# Adjusting the strain along [100] under uniaxial stress to give Sc5In2N7 (Immm) a chosen minimum direct gap

For Sc5In2N7 (Immm), the task is to find the strain along [100] under uniaxial stress at which the minimum direct gap comes to 0.739 eV, give or take 0.008 eV. The runs were done with PBEsol in SIESTA. Since the calculations can only be done at -2.4, -1.6, -0.8 and 0 %, the question really comes down to which of these settings gets closest.

The first run, at 0 %, gives 0.847 eV. Starting at an extreme setting has a useful consequence here: the value was too high, so every remaining candidate lies on the same side. The next run used -0.8 % and returned 0.795 eV. Drawing a straight line through the last two results puts the target at roughly -1.66 %. The closest setting I could use is -1.6 %, and it gives 0.738 eV. That is within the tolerance, so the search stops here.